## Determination of the share of Te replaced by S that yields a prescribed lattice parameter a in ZnHgTeSe (P3m1)

The aim is a lattice parameter a of 4.1155 Å for ZnHgTeSe (P3m1), with a tolerance of 0.0100 Å. The required share of Te replaced by S is located by a series of r2SCAN+D3(BJ) calculations in the unnamed code. The settings considered here are restricted to 0, 33.3, 66.7 and 100 %.

A first calculation at 0 % gives 4.3072 Å. Since the result at the outermost setting already exceeded the target, only settings on one side were left. The calculation was then repeated with 33.3 %, which gave 4.2099 Å.

A straight line through the last two runs reaches the target at about 66 %. The nearest available setting, 66.7 %, gives 4.1113 Å. The result is therefore sufficiently close to the target of 4.1155 Å, and no further runs were needed.